Worked example: finding the share of Ti replaced by Sc at which TiB2 (P6/mmm) reaches a chosen volume per atom

Here is a search problem. For TiB2 (P6/mmm), at which share of Ti replaced by Sc does the volume per atom come to 9.54 Å³ within 0.07 Å³? The runs use PBE in ABINIT. Keep in mind that results can be obtained for 0, 33.3, 66.7 and 100 % only, so those are the settings we can check.

Run one is at 0 % and yields 8.57 Å³. We began at one end of the range and got a value below the target. The search can only continue in one direction now. Trying 33.3 % gives 9.03 Å³.

From the last two results, a straight line suggests about 70 %. So we try 66.7 %, the nearest available setting. The result is 9.53 Å³. The result falls within the tolerance, so the search is finished after three runs.